Which of 13 crystals that contain tungsten has a density of states near the Fermi level of 0.76 states/eV per atom, within 0.04 states/eV per atom? The density of states near the Fermi level is calculated with PBE in SIESTA 5.4.2, one candidate at a time.

The volume per atom of every candidate is known from previous calculations. Here they are.

\begin{tabular}{lr}
\hline
candidate & volume per atom (Å³) \\
\hline
TiW3 (R-3m) & 16.1 \\
AuW (CsCl type) & 16.9 \\
TaWSi4 (Cmmm) & 14.2 \\
ZrWC2 (R-3m) & 11.6 \\
WMo (Cmmm) & 16.0 \\
TaNb2WC4 (R3m) & 11.1 \\
Nb2WCN2 (P3m1) & 10.9 \\
WMoC (I-4m2) & 12.5 \\
NiW (R-3m) & 13.9 \\
W2N (CdI2 type) & 12.4 \\
TiAl6W (P4/mmm) & 15.5 \\
NiW (P4/mmm) & 13.5 \\
TaWCN (Cm) & 10.8 \\
\hline
\end{tabular}

The choice of candidates draws on a trend seen in crystals that contain tungsten. There, a larger volume per atom mostly goes with a higher density of states near the Fermi level.

1. The search opens with TaNb2WC4. Its density of states near the Fermi level is 0.35 states/eV per atom.
2. The result falls short. We turn to a crystal with a larger volume per atom: NiW (R-3m), at 13.9 Å³. Its result is 1.13 states/eV per atom.
3. A linear estimate from the last two results points to a volume per atom near 12.6 Å³. The closest remaining candidate is WMoC, with 12.5 Å³. Its result is 0.42 states/eV per atom.
4. A straight line through the last two results puts the target at a volume per atom of about 13.2 Å³. Of the candidates left, NiW (P4/mmm) comes nearest, at 13.5 Å³. It gives 0.96 states/eV per atom.

The search ends here without a match. Judging by the results so far and the rule that guided the search, the wanted crystal should have a volume per atom between 12.5 Å³ and 13.5 Å³. None of the untried candidates falls in that range. The closest result came from NiW (P4/mmm), with 0.96 states/eV per atom.